For KMgAs (P4/nmm), we search for the biaxial strain in the (100) plane that brings the minimum direct gap to 1.279 eV, accepting any result within 0.020 eV. All runs use PW91 in SIESTA. Runs are available at -3, -1.5, 0, +1.5 and +3 % and at no other settings.

A first calculation at +3 % returns 0.876 eV.

With the starting setting at the edge of what is available and its result below the target, the search can only proceed in one direction. It moves to 0 %, where the calculation returns 1.180 eV.

Drawing a straight line through the last two points puts the target near -1.0 %. We run the closest available setting, -1.5 %, and obtain 1.241 eV.

The linear estimate from the last two runs is about -2.4 %. The nearest setting we can use is -3 %, and it gives 1.287 eV.

The result is close enough to the target of 1.279 eV, and no further runs are needed.

All runs discussed so far are collected in the following table, in the order they were carried out.

```
strain (%)  minimum direct gap (eV)
3                             0.876
0                             1.180
-1.5                          1.241
-3                            1.287
```